**Which of the crystals of four elements has the effective electron mass we are after**

Among 11 crystals of four elements, I looked for one with an effective electron mass of 0.184 mₑ, within 0.020 mₑ, calculating one at a time with r2SCAN in VASP 6.6.1.

Earlier calculations already give the band gap of every candidate, listed below.

\begin{tabular}{lrr}
\hline
candidate & structure & band gap (eV) \\
\hline
LaScAu2O4 & C2/m & 2.655 \\
Zn3CdHg2S6 & P1 & 1.338 \\
Mg2ZrSnO6 & Fm-3m & 1.607 \\
Mg3CdSeS3 & Amm2 & 2.538 \\
SrCaTi2O6 & I4mm & 2.387 \\
SrTiPb2O6 & P4mm & 1.020 \\
MgZn5Cd2O8 & Pm & 0.910 \\
Sc2Al2GaN5 & C2/m & 1.633 \\
AlInCu2Se4 & P-3m1 & 1.025 \\
HfZnCu2Se4 & I-4 & 1.294 \\
AlInPO5 & P1 & 3.535 \\
\hline
\end{tabular}

The guide here was a trend from earlier results for crystals of four elements, in which a larger band gap mostly comes with a larger effective electron mass. The first candidate was AlInPO5, and its effective electron mass came out as 1.098 mₑ. Too high, so I picked MgZn5Cd2O8, whose band gap of 0.910 eV is smaller. Its result was 0.173 mₑ. This one fits, and the search ended after two runs.